# Crystals of space group Pmm2: search by density of states near the Fermi level

The task is to find, among 9 crystals of space group Pmm2, one with a density of states near the Fermi level within 0.01 states/eV per atom of 0.48 states/eV per atom. Each candidate requires a separate r2SCAN calculation in VASP 6.6.1. For each candidate, the volume per atom is available from earlier calculations. The values are these:

| candidate | volume per atom (Å³) |
|---|---|
| Al4Ni2CuIr | 12.497 |
| TaNbAs2 | 17.495 |
| InCu5Sn2 | 16.235 |
| Au3Pd3Sn2 | 17.410 |
| Si3Sn4C | 24.073 |
| ZrHfTi2Si4 | 16.433 |
| Ti2TaNbSi4 | 15.128 |
| TaNbCo5Ru | 12.197 |
| HfMoSi2 | 16.040 |

The choice is guided by earlier results for crystals of space group Pmm2, in which a larger volume per atom was mostly accompanied by a lower density of states near the Fermi level. Run 1: ZrHfTi2Si4, 0.41 states/eV per atom. The result falls short of the target. The next candidate has a smaller volume per atom: Ti2TaNbSi4 (15.128 Å³), giving 0.48 states/eV per atom. With this result the crystal matches the target of 0.48 states/eV per atom within the tolerance, and the search stops.